# Finding a crystal among crystals that contain aluminium that has the wanted transverse speed of sound

Which of these 12 crystals that contain aluminium has a transverse speed of sound of 3.07 km/s, within 0.08 km/s? The transverse speed of sound is calculated with PET-OMat-S in UPET 0.3.1, one candidate at a time. Here is the volume per atom for each candidate, taken from earlier calculations.

```
candidate           volume per atom (Å³)
Al2Ga2InSb5 (R3m)                  31.37
ZrHfAl2Ni2 (P-62m)                 15.82
Al6NiCu2 (P-3m1)                   15.78
Al6InSb7 (R3m)                     31.06
Al3Ni3Ru2 (Pmm2)                   12.62
AlB4P5 (Cm)                        13.31
Al2GaIn2P5 (Cm)                    22.90
AlInAuAs3 (Cm)                     25.99
Al2Ga3Sb2As2P (Cm)                 25.46
Zr3Hf3AlSn (R3)                    21.51
Al3AsPN (Imm2)                     17.45
YAlIn2N4 (Cm)                      15.14
```

For crystals that contain aluminium, earlier results point to a rule: a larger volume per atom usually means a lower transverse speed of sound. That guides the choice of candidates. The search begins with ZrHfAl2Ni2, at 2.77 km/s. Too low. We move to a smaller volume per atom and try AlB4P5 (13.31 Å³), which gives 6.06 km/s. Drawing a straight line through the last two points, the target should sit near a volume per atom of 15.59 Å³. Al6NiCu2 is nearest among those left, with 15.78 Å³, and comes out at 3.12 km/s. This crystal is the one we were after, and the search ends.